The aim is to find the pressure that gives TaSiSnC (Pmm2) a density of 8.937 g/cm³, within 0.030 g/cm³. This is worked out with a series of calculations using r2SCAN in VASP. Results can be obtained for 0, 2.5, 5, 7.5 and 10 GPa and nothing in between.

The first run, at 2.5 GPa, gives 8.514 g/cm³. Physics gives a clear hint here, since pressure raises the density. As the value so far is too low, the next step is 5 GPa, which yields 8.668 g/cm³. The last two runs, joined by a straight line, reach the target at roughly 9.4 GPa. So the next run is at 10 GPa, the nearest setting available, giving 8.953 g/cm³. With this result inside the tolerance, the search is complete after three runs.

The following table gathers the runs from start to finish, in the order they were made.

| pressure (GPa) | density (g/cm³) |
|---|---|
| 2.5 | 8.514 |
| 5 | 8.668 |
| 10 | 8.953 |